We sought the thickness of a film with (110) faces at which the ionisation energy of InAs (zinc blende) reaches 4.856 eV, within 0.010 eV, using PBE calculations in Quantum ESPRESSO 7.5. Runs can be carried out only at 4.4, 6.6, 8.7 and 10.9 Å, with no intermediate settings.

A first calculation at 6.6 Å gives a value of 4.915 eV. The result lies above the target. Because the direction of change is not yet known, a second run at 8.7 Å was performed, which gives 4.913 eV.

The last step went in the right direction but not far enough, so we continued further to 10.9 Å, which gives 4.859 eV. The value is within the tolerance, which ends the search.

A full record of these runs, arranged in the order in which they were performed, is given in the table that follows.

| thickness (Å) | ionisation energy (eV) |
|---|---|
| 6.6 | 4.915 |
| 8.7 | 4.913 |
| 10.9 | 4.859 |